Using MACE-MPA-0 in MACE, the formation energy is calculated for one candidate after another, in order to find which of 12 crystals that contain strontium reaches −3.09 eV/atom within 0.10 eV/atom. For each candidate, the mean nearest-neighbour distance has already been calculated. The values are as follows.

| candidate | structure | mean nearest-neighbour distance (Å) |
|---|---|---|
| Ba2SrPb3O9 | Pm | 2.299 |
| Ba3SrHf4O12 | Im-3m | 2.267 |
| Sr2GaSbO6 | I4/m | 2.130 |
| SrNi2As2 | P4/nmm | 2.593 |
| SrLi2Ta2S7 | I4/mmm | 2.501 |
| NaSr2ClO6 | Fm-3m | 1.956 |
| SrSe2 | I4/mmm | 2.687 |
| Sr2TiPbO6 | Amm2 | 2.078 |
| SrTi2PbO6 | Cmcm | 2.125 |
| SrAu2SnO4 | P-3m1 | 2.094 |
| Sr3P2O8 | R-3m | 1.773 |
| SrZrAg2Sn2 | R3m | 2.863 |

Since earlier results for crystals that contain strontium show that a larger mean nearest-neighbour distance mostly accompanies a higher formation energy, this relation serves as a guide in choosing among the candidates. For NaSr2ClO6, the first candidate, the calculation gives −1.21 eV/atom. The result lies above the target. The next choice is therefore Sr3P2O8, whose mean nearest-neighbour distance of 1.773 Å is smaller. Its result is −3.06 eV/atom. The search is thus complete: this crystal meets the requirement within the tolerance.